Which of the 10 crystals that contain sulfur has a Fermi velocity of 3.8 ×10⁵ m/s, give or take 0.1 ×10⁵ m/s? I checked one candidate at a time with LDA calculations in Quantum ESPRESSO 7.5. The crystal structures were relaxed with rev-vdW-DF2 before these calculations. The mean atomic mass was already known for every candidate, as listed below.

| candidate | mean atomic mass (u) |
|---|---|
| CdSnS2 (P4mm) | 73.8 |
| Hg2SeS (Amm2) | 128.1 |
| ZnPbS2 (P4mm) | 84.2 |
| ZnSnS2 (P4mm) | 62.1 |
| CrS2 (CdI2 type) | 38.7 |
| TiSeS (P3m1) | 53.0 |
| VS2 (CdI2 type) | 38.4 |
| HgS (Cmcm) | 116.3 |
| WS2 (R-3m) | 82.7 |
| HgSnS2 (P4mm) | 95.9 |

Earlier results for crystals that contain sulfur show that those with a higher mean atomic mass mostly have a higher Fermi velocity as well, so I used that to guide the choice.

Starting with ZnPbS2, I got a Fermi velocity of 4.8 ×10⁵ m/s. With the result too high, CdSnS2 came next because of its lower mean atomic mass (73.8 u). It gave 3.9 ×10⁵ m/s. That puts it within the tolerance, so I stopped the search with this crystal.